At which strain along [0001] under uniaxial stress does the density of Mg2SiSnO6 (R3) equal 4.74 g/cm³, within 0.01 g/cm³? r2SCAN calculations in the unnamed code are used to answer this. Runs are available at 0, +1.2, +2.4 and +3.6 % and at no intermediate or further settings.

The run at 0 % is the first and gives 4.86 g/cm³.

The result so far is too high. Since stretching a crystal usually lowers its density, the next run used +2.4 %, which gave 4.78 g/cm³.

From the last two runs, a linear estimate gives roughly +3.6 %. The next run is therefore at +3.6 %, the nearest possible setting, and gives 4.74 g/cm³.

This is sufficiently close to the target of 4.74 g/cm³, so the search ends after three runs.